Minimum optical phonon frequency of crystals with the half-Heusler structure that contain platinum: selection of a candidate

Which of 13 crystals with the half-Heusler structure that contain platinum has a minimum optical phonon frequency of 154 cm⁻¹, within 3 cm⁻¹? Candidates are calculated one at a time with PBEsol in Quantum ESPRESSO.

From earlier calculations, the mean nearest-neighbour distance of each candidate is known. The values are given in the following table.

```
candidate  mean nearest-neighbour distance (Å)
NbGaPt                                    2.59
LaPtSb                                    2.93
TiPtSi                                    2.53
TaAlPt                                    2.60
HfPtGe                                    2.65
PdPtSi                                    2.45
NbTlPt                                    2.70
TaGaPt                                    2.60
MnPtAs                                    2.57
TiPtGe                                    2.56
ZrPtGe                                    2.65
TaTlPt                                    2.70
TaInPt                                    2.68
```

Among crystals with the half-Heusler structure that contain platinum, a larger mean nearest-neighbour distance has mostly gone together with a lower minimum optical phonon frequency in earlier results, and the choice was made accordingly.

The first candidate is NbGaPt, with a minimum optical phonon frequency of 191 cm⁻¹.

Because the result is too high, NbTlPt is calculated next, as its mean nearest-neighbour distance of 2.70 Å is larger. It gives 149 cm⁻¹.

From the last two results, a linear estimate gives roughly 2.69 Å for the mean nearest-neighbour distance. The candidate left that comes nearest is TaInPt (2.68 Å). It gives 152 cm⁻¹.

This is the crystal being searched for, and the search ends after three runs.